Target: elastic constant C11 of 217.2 GPa (tolerance 9.0 GPa). Candidates: 15 crystals of space group Fm-3m that contain oxygen. Method: MACE-MPA-0, MACE, one candidate per run.

Table: formation energy per candidate, from earlier calculations.

```
candidate	formation energy (eV/atom)
LuAl2BiO6	-2.71
SrCaRu2O6	-1.84
PaBa2SmO6	-3.44
Cs2TaNbO6	-2.43
Na2TaNbO6	-2.68
KLaHf2O6	-3.37
HfTaPb2O6	-2.47
Sc6In2O	-0.96
LiPb2IO6	-1.14
KLaZr2O6	-3.19
KLaTi2O6	-3.15
Ba2TlRuO6	-1.78
SrCaTi2O6	-3.26
Sr2TiNbO6	-3.12
Ba2SnPbO6	-2.07
```

For crystals of space group Fm-3m that contain oxygen, earlier results indicate that the elastic constant C11 is mostly lower where the formation energy is higher. Candidates are selected accordingly.

Candidate 1: Sc6In2O, result 114.0 GPa.

Below target. A candidate with a lower formation energy is taken: Ba2SnPbO6, formation energy = -2.07 eV/atom, giving 224.7 GPa.

The crystal sought has been found, after two runs.